**The maximum zone-centre phonon frequency without LO shift of crystals that contain lead: looking for a match**

Among 16 crystals that contain lead, we are looking for one whose maximum zone-centre phonon frequency without LO shift is 486.58 cm⁻¹, to within 20.00 cm⁻¹. Each candidate is calculated in turn with PET-MAD-S 1.6 in UPET. Earlier calculations give us a starting point: the volume per atom of each candidate, shown in the table below.

| candidate | volume per atom (Å³) |
|---|---|
| CuPbPF (P4/mmm) | 19.11 |
| Be2Ge2Pb (P4/nmm) | 16.74 |
| Au4PbP10 (R3m) | 20.57 |
| Pb4SeS3 (R-3m) | 27.45 |
| Pb4CI4 (I4/mmm) | 31.97 |
| GeSnPb3C3 (Pm) | 21.27 |
| NaPb (P4/mmm) | 27.68 |
| PbZrO3 (cubic perovskite) | 14.36 |
| LiPbH3 (cubic perovskite) | 10.57 |
| KCuPbN2 (P-4m2) | 19.33 |
| NaTlPb2I6 (P4/mmm) | 49.59 |
| Ge5Pb4C (R3m) | 28.13 |
| GePb4C3 (Amm2) | 22.08 |
| Cd3PbSeS3 (P3m1) | 28.43 |
| Zn3Pb3Se4S2 (P4mm) | 24.49 |
| Cd5Pb3Te8 (Cm) | 35.98 |

We can use what earlier results tell us about crystals that contain lead. In these, the ones with a larger volume per atom mostly have a lower maximum zone-centre phonon frequency without LO shift, and this steers the search.

The first candidate is LiPbH3, and its maximum zone-centre phonon frequency without LO shift comes out at 1129.92 cm⁻¹. Too high. The next candidate should have a larger volume per atom, so we pick Cd5Pb3Te8, with 35.98 Å³, and get 164.76 cm⁻¹. Drawing a straight line through the last two results, we expect the target near a volume per atom of 27.51 Å³. The closest remaining candidate is Pb4SeS3, at 27.45 Å³, which gives 238.48 cm⁻¹. The value lies below the target, so we turn to CuPbPF, whose volume per atom of 19.11 Å³ is smaller. It comes out at 363.06 cm⁻¹. A straight line through the last two results puts the target at a volume per atom of about 10.84 Å³. Of the candidates left, PbZrO3 comes nearest (14.36 Å³), and it gives 550.68 cm⁻¹. Joining the last two results with a straight line points to a volume per atom of about 15.98 Å³. Among the remaining crystals, Be2Ge2Pb is closest with 16.74 Å³. It yields 486.07 cm⁻¹. This crystal matches the target of 486.58 cm⁻¹, so the search ends after six runs.